We want the volume per atom of ZrTaGe2 (Pmm2) to equal 17.098 Å³, within 0.050 Å³. The setting we vary is the pressure. Each run is a PBEsol calculation in VASP 6.6.1. Keep in mind that only a few settings are available. They are 0, 2.5, 5 and 10 GPa.

At 0 GPa, the first calculation yields 17.669 Å³. The current value is too high. Here the physics helps, since pressure lowers the volume per atom. The next setting is therefore 5 GPa. It gives 17.112 Å³. The result is close enough to the target of 17.098 Å³. We can stop the search now.